This report follows a search among 14 crystals that contain niobium. The target is a formation energy of −0.78 eV/atom within 0.09 eV/atom, and we calculate each candidate with PBE in GPAW 26.7.0.

Below, we list the mean atomic mass of each candidate, available before the search.

| candidate | mean atomic mass (u) |
|---|---|
| NbN (WC type) | 53 |
| NbSi2 (I4/mmm) | 50 |
| NbMo5 (P2/m) | 95 |
| Nb3W (Fm-3m) | 116 |
| Nb3Mo (Fm-3m) | 94 |
| TaNbAg2O6 (R3) | 59 |
| NbCd3 (Cu3Au type) | 108 |
| YNbSe2O2 (P-4m2) | 62 |
| NbCoNiIr (Pmmm) | 101 |
| ZrNb2H4 (I4_1/a) | 40 |
| NbSi2BiO8 (I-4m2) | 41 |
| ZrNbPb2O6 (P4/mmm) | 69 |
| NbVC2 (P4/mmm) | 42 |
| Nb8As5P3 (P1) | 76 |

The search relies on earlier results for crystals that contain niobium, in which a higher mean atomic mass mostly comes with a higher formation energy.

We start with NbN, which gives −1.17 eV/atom. The last value lies below the target, so the next candidate needs a higher mean atomic mass. We choose ZrNbPb2O6 (69 u), which gives −2.20 eV/atom. The result for ZrNbPb2O6 moves away from the target, against the rule of thumb, so mean atomic mass does not decide everything. We continue the search. We are below the target and move to a higher mean atomic mass: Nb3W, at 116 u, yields −0.03 eV/atom. By linear estimate from the last two results, the target lies near a mean atomic mass of 100 u. The closest remaining candidate, NbCoNiIr at 101 u, gives −0.37 eV/atom. The linear estimate through the last two points is a mean atomic mass of 83 u. The nearest candidate still open is Nb8As5P3, with 76 u. The result is −0.82 eV/atom. This crystal is the one the search looks for, so it ends here.